Using PBE+D3(BJ) in GPAW 26.7.0, I vary the strain along [1-100] under uniaxial stress until the uniaxial stress of WMoSe2S2 (P-6m2) is 0.9 GPa to within 0.2 GPa. My runs have to be done at one of -1, -0.5, +0.5 and +1 %.

First setting tried: +1 %. Result: 2.0 GPa.

So far the result is too high. I know that more stretching needs more tensile stress, so the next setting to try was +0.5 %. It gave 1.0 GPa. Close enough to 0.9 GPa. Search done.